To find which of 14 crystals of four elements reaches a density of 4.2 g/cm³ within 0.2 g/cm³, the candidates are calculated in turn with MACE-MPA-0 in MACE.

The following table gives the mean atomic mass of every candidate, which is known in advance.

```
candidate,structure,mean atomic mass (u)
ZrSi2GeO8,R3m,29
SrCaPb2O6,P4/mmm,64
La3ScTi2O9,P4/mmm,47
Ga8As2PN5,Imm2,51
Fe2SbAsS2,P-1,62
CoPdSiGe,Pm,67
Zr2HfTiO8,Amm2,45
Al3NiPtRh,P4mm,73
Mg3ZnSi4O12,C2,22
NiPd4Pt3Si8,Pm,81
Sr3NbAlO7,I4mm,41
Cu2SeSO8,Amm2,31
Al3GaP2N2,Pm,30
ZnCd3Sn2O8,Pm,55
```

Previous results for crystals of four elements point to a common trend, in which candidates with a higher mean atomic mass mostly have a higher density. This trend is used to pick the next candidate.

The first candidate is Mg3ZnSi4O12, with a calculated density of 3.2 g/cm³. Since the value is too low, a candidate with a higher mean atomic mass is chosen next. This is Al3GaP2N2, whose mean atomic mass is 30 u, and its result is 3.3 g/cm³. Because the value is too low, the search turns to Sr3NbAlO7, which has a higher mean atomic mass (41 u). The calculation gives 5.0 g/cm³. The last two results, joined by a straight line, meet the target at a mean atomic mass of about 36 u. Of the remaining crystals, Cu2SeSO8 (31 u) is closest. It gives 4.1 g/cm³. This value matches 4.2 g/cm³ within the tolerance, so this crystal is the one that was looked for.